### Searching among crystals of space group Amm2 for a wanted Debye temperature

Our question: among 12 crystals of space group Amm2, which one has a Debye temperature of 384.0 K, to within 20.0 K? Each candidate is calculated separately with MACE-MPA-0 in MACE.

From earlier calculations, we already know the volume per atom of each candidate. They are listed here.

```json
[
  {"candidate": "Cs2Y2Hg2SeS5", "volume per atom (Å³)": 30.7},
  {"candidate": "La2Cd3Pt3", "volume per atom (Å³)": 23.6},
  {"candidate": "VMnB2", "volume per atom (Å³)": 8.6},
  {"candidate": "Li8ZrSnO8", "volume per atom (Å³)": 11.1},
  {"candidate": "In2Ag8AuSb", "volume per atom (Å³)": 19.6},
  {"candidate": "Ga3InAsN3", "volume per atom (Å³)": 15.3},
  {"candidate": "Al4SbAs3", "volume per atom (Å³)": 24.7},
  {"candidate": "Hf2InTlO6", "volume per atom (Å³)": 20.6},
  {"candidate": "W4Si7Ge", "volume per atom (Å³)": 13.7},
  {"candidate": "CdAu2GeTe4", "volume per atom (Å³)": 33.3},
  {"candidate": "Hf3VCN3", "volume per atom (Å³)": 11.2},
  {"candidate": "Zr3Ta3Mo2Si4", "volume per atom (Å³)": 16.7}
]
```

A useful pattern from earlier results: among crystals of space group Amm2, a larger volume per atom mostly comes with a lower Debye temperature. We will use this as a guide.

First up is Hf2InTlO6, for which we obtain 229.1 K.

The result is below the target. Following the rule of thumb, we move to a smaller volume per atom and choose Ga3InAsN3 (15.3 Å³), which gives 334.0 K.

From a linear estimate through the last two points, the target lay near a volume per atom of 12.8 Å³. The nearest candidate left was W4Si7Ge, with 13.7 Å³. Its result was 598.8 K.

The search is now finished, and it has not found the crystal we were after. From the rule behind the search and the values computed so far, the volume per atom should fall between 13.7 Å³ and 15.3 Å³. Checking the remaining candidates shows that none of them is in this range. The nearest result came from Ga3InAsN3, at 334.0 K.